### Screening crystals of four elements by effective hole mass

Target: an effective hole mass of 1.93 mₑ, within 0.07 mₑ, among 8 crystals of four elements. Candidates were calculated one by one with LDA in SIESTA. The geometries used here come from an earlier relaxation with PBEsol. From earlier calculations, the candidates have the following band gaps:

| candidate | band gap (eV) |
|---|---|
| HfGe2SnO8 (Cmm2) | 1.548 |
| Na2Cd3Se2S2 (Cmm2) | 0.979 |
| Sr2ZrGeO6 (Amm2) | 2.149 |
| Zn2CdHgTe4 (P3m1) | 0.325 |
| SrZrAl2O6 (P4/mmm) | 1.694 |
| ZrHfGe2O8 (I-4) | 3.788 |
| TaPb2BiO6 (Amm2) | 1.509 |
| ScZnAlO4 (R3m) | 2.548 |

Going by earlier results for crystals of four elements, candidates with a larger band gap should mostly have a larger effective hole mass, so the choice is made on that basis. Starting with SrZrAl2O6, we obtain 0.77 mₑ. Below the target, hence a larger band gap: ScZnAlO4, with 2.548 eV, gives 1.00 mₑ. The result is below the target, so we moved to ZrHfGe2O8, whose band gap is larger at 3.788 eV. It gives 2.90 mₑ. The search ends without a match. Judging by the results so far and the rule that guided the search, the crystal sought should have a band gap between 2.548 eV and 3.788 eV, but none of the untried candidates falls within that range. The closest result was that of ScZnAlO4, at 1.00 mₑ.